Searching crystals of space group R3m for a wanted shear modulus

Question: which of 12 crystals of space group R3m reaches a shear modulus of 60 GPa, to within 2 GPa? Candidates are run one after another with SevenNet-l3i5 in SevenNet.

Here is the volume per atom for each candidate, taken from earlier calculations.

| candidate | volume per atom (Å³) |
|---|---|
| Cu2PtIr | 13.8 |
| MgScGaO4 | 11.6 |
| HfCrCN | 10.5 |
| ZrSiC2 | 13.9 |
| CoNi2Cu2 | 11.3 |
| Al2CoCu2 | 12.9 |
| Nb2Co9Mo | 11.9 |
| CoRuSi2Sb2 | 17.3 |
| ZrNbC | 15.8 |
| HgSiSnO | 23.9 |
| NbCu3Se3S | 22.7 |
| TiBiO3 | 13.2 |

In earlier results for crystals of space group R3m, the ones with a larger volume per atom have mostly had a lower shear modulus. We use this to pick the next candidate.

We start with CoRuSi2Sb2, which gives 32 GPa. Too low. We move to a smaller volume per atom and try CoNi2Cu2 (11.3 Å³), which gives 64 GPa. From the last two results, a straight line suggests a volume per atom of roughly 12.1 Å³. We try Nb2Co9Mo (11.9 Å³), the nearest remaining, and get 61 GPa. So this is the crystal we were looking for.